We sought which of 13 crystals that contain cadmium has a minimum direct gap of 0.411 eV, within 0.060 eV, calculating the minimum direct gap one candidate at a time with LDA in CP2K 2026.2. The following table collects the formation energies of the candidates, which are known from earlier calculations.

| candidate | structure | formation energy (eV/atom) |
|---|---|---|
| CdSnO2 | P4mm | -1.060 |
| Mg3Cd2Se2S3 | R3m | -1.032 |
| CdSe2 | Pa-3 | -0.309 |
| Cd3SnBr8 | P-6m2 | -0.992 |
| KCdCO3F | P-6m2 | -1.909 |
| Cd2TeSe | P-4m2 | -0.436 |
| MgCdI2Br2 | Pmm2 | -1.223 |
| CdSe | zinc blende | -0.530 |
| MgZnCd2S4 | R3m | -0.906 |
| ZnCdSe2 | P-4m2 | -0.595 |
| Zn3CdS4 | P-4m2 | -0.862 |
| CdSiP2 | I-42d | -0.199 |
| In2CdO4 | spinel | -1.646 |

Since earlier results for crystals that contain cadmium show that a higher formation energy mostly goes with a smaller minimum direct gap, the candidates are chosen with this in mind.

The first candidate is ZnCdSe2, with a calculated minimum direct gap of 0.656 eV. With the result above the target, we turned to Cd2TeSe, whose formation energy of -0.436 eV/atom is higher, and found 0.344 eV. A linear estimate from the last two results places the target near a formation energy of -0.470 eV/atom. The closest remaining candidate is CdSe, with -0.530 eV/atom. It gives 0.373 eV. This matches the target of 0.411 eV within the tolerance, so this crystal is the one in question.